We look for the biaxial strain in the (11-20) plane that brings the mean nearest-neighbour distance of Tl8Te2SeC4S (R3m) to 2.405 Å within 0.002 Å, calculating with PET-OMat-S+D3(BJ) in UPET 0.3.1. We can perform runs at -2, -1, 0, +1 and +2 %, but at no other settings.

Run 1 is made at +2 %. It gives 2.432 Å. So far the result is too high. It is known that stretching a crystal usually moves its atoms apart. The search therefore continues with +1 %, and the calculation returns 2.424 Å.

A linear estimate from the last two points puts the target near −1.4 %, so the run is made at −1 %, the closest setting available, and gives 2.406 Å. The result lies close enough to the target of 2.405 Å, and the search stops after three runs.